# Candidate crystals that contain tungsten for a prescribed elastic constant C11

Which of 10 crystals that contain tungsten has an elastic constant C11 of 223 GPa, within 10 GPa? Calculations with r2SCAN in the unnamed code are run for one candidate at a time.

The mean nearest-neighbour distance of every candidate is known from earlier calculations. The following table collects these values.

```
candidate         mean nearest-neighbour distance (Å)
HfNb2WN4 (P-6m2)                               2.1837
Au4W (I4/m)                                    2.8292
NbW4 (R-3m)                                    2.7502
TaWSi2Ge2 (P4mm)                               2.6605
TiWN (I4_1md)                                  2.0916
HfVWC2 (R3m)                                   2.1303
TiWC (I-4m2)                                   2.0461
W2N (P-31m)                                    2.0676
AlCuWMo (F-43m)                                2.6671
ZrWN (P3m1)                                    2.1710
```

Earlier work on crystals that contain tungsten links the mean nearest-neighbour distance to the elastic constant C11 inversely. Where the mean nearest-neighbour distance is larger, the elastic constant C11 mostly falls. This guides the selection. The calculation begins with TaWSi2Ge2 and yields 332 GPa. Since the result is too high, a candidate with a larger mean nearest-neighbour distance is chosen. Au4W has a mean nearest-neighbour distance of 2.8292 Å and gives 229 GPa. This is the crystal that was looked for. No further candidate needs to be examined.